The goal is a density of 3.59 g/cm³ for LiGaSeS (I2_12_12_1), within 0.01 g/cm³. We vary the biaxial strain in the (001) plane and calculate each setting with r2SCAN in the unnamed plane-wave code. We can run the calculations only at -1.5, -0.75, 0, +0.75 and +1.5 %.

We start at 0 % and get 3.61 g/cm³. The current value is too high. Physics tells us that stretching a crystal usually lowers its density. On that basis we pick +0.75 % next and get 3.59 g/cm³. This meets the target of 3.59 g/cm³ within the tolerance, which ends the search after two runs.